Pressure needed to reach a target Fermi velocity in SnAs (rock salt)

We look for the pressure at which the Fermi velocity of SnAs (rock salt) equals 15.45 ×10⁵ m/s, allowing a tolerance of 0.02 ×10⁵ m/s. The answer comes from calculations with PBEsol in VASP. The runs were limited to 0, 1, 2, 3 and 4 GPa, and any answer has to be chosen from among these settings.

Run one is made at 0 GPa. It gives 15.09 ×10⁵ m/s. Run one used an extreme setting and fell short of the target. With only one direction left to try, 2 GPa came next and gave 15.37 ×10⁵ m/s. From the last two runs, a linear estimate places the target at roughly 2.6 GPa. The next run is at 3 GPa, the closest available setting, and yields 15.49 ×10⁵ m/s. The search ends without a match. Settings 2 GPa and 3 GPa sit next to each other and their results enclose 15.45 ×10⁵ m/s, yet both fall outside the tolerance. The best available choice is 3 GPa, giving 15.49 ×10⁵ m/s, and a straight line between the two results would reach the target near 2.7 GPa.

The table below lists every run described above, in the order in which it was carried out.

| pressure (GPa) | mean Fermi velocity (×10⁵ m/s) |
|---|---|
| 0 | 15.09 |
| 2 | 15.37 |
| 3 | 15.49 |